### A crystal with a set minimum direct gap among crystals that contain palladium

Candidates: 8 crystals that contain palladium. Wanted: a minimum direct gap of 0.875 eV, tolerance 0.040 eV. The minimum direct gap is computed candidate by candidate with LDA in SIESTA. Each candidate's mean atomic mass is known in advance:

```
candidate,structure,mean atomic mass (u)
Ti4PdPt3Sn4,P-43m,113.2
Ti4PdPt3Si4,P-43m,83.0
TiPdGe,half-Heusler,75.6
FePdAs2Se2,P2_1,78.3
Cs2PdC2,P-3m1,79.3
Ti4PdPt3Ge4,P-43m,97.8
Li2PdH4,I4/mmm,17.8
K2PdO2,Immm,43.3
```

Earlier results for crystals that contain palladium show a trend. Those with a higher mean atomic mass mostly have a smaller minimum direct gap. This guides the choice of the next candidate.

Starting candidate: TiPdGe, with 1.526 eV. That is too high. Next comes a crystal with a higher mean atomic mass: Ti4PdPt3Sn4, at 113.2 u. It gives 0.785 eV. Drawing a straight line through the last two results gives a mean atomic mass of about 108.6 u. Ti4PdPt3Ge4, at 97.8 u, is the nearest candidate left. Its result is 0.857 eV. This is the crystal the search was for. The search ends.